Which of 16 films with (010) faces has an ionisation energy of 7.605 eV, within 0.100 eV? The ionisation energy is calculated with HSEsol in VASP, one candidate at a time. Before these calculations, the structures were relaxed using PBEsol. Each candidate's band gap, taken from earlier calculations, is listed below.

| candidate | crystal structure | film | band gap (eV) |
|---|---|---|---|
| TiSiN2O(010) | Cc | 5.8 Å | 3.2 |
| AgAuSe2(010) | – | 8 Å, Ag at the surface | 0.6 |
| NaLiH4N2(010) | Fdd2 | 10.5 Å | 3.6 |
| Sc5Al5In10As4N16(010) | – | 8 Å, As at the surface | 1.9 |
| HfTiSe4(010) | Pc | 19.4 Å | 0.8 |
| AlGa2SbAs2(010) | Imm2 | 8.3 Å | 1.3 |
| RuP2(010) | Pnnm | 11.7 Å | 1.1 |
| AlGa3InAs5(010) | Imm2 | 8.1 Å | 1.5 |
| Si2N2O(010) | Cmc2_1 | 11.0 Å | 4.6 |
| HfTiO4(010) | P2_12_12 | 7.6 Å | 4.2 |
| Ge4SnTe5(010) | Cm | 8.4 Å | 0.9 |
| Si5Ge(010) | Imm2 | 11.6 Å, H-capped | 1.5 |
| V2CdO6(010) | C2/m | 7.1 Å | 3.6 |
| Ga3AlN4(010) | Cm | 7.9 Å | 3.2 |
| Sn2Sb2Te5(010) | Cm | 12.4 Å | 0.8 |
| Sc5Al5In10Sb4N16(010) | – | 8 Å, Sb at the surface | 1.6 |

In earlier results for films with (010) faces, band gaps and ionisation energies mostly rise together, a larger band gap going with a higher ionisation energy. This guides the choice.

For TiSiN2O(010), tried first, the ionisation energy comes out at 6.101 eV. The result is too low. Si2N2O(010), with the larger band gap of 4.6 eV, follows and gives 7.575 eV. The result meets 7.605 eV within the tolerance, and this crystal is the one looked for.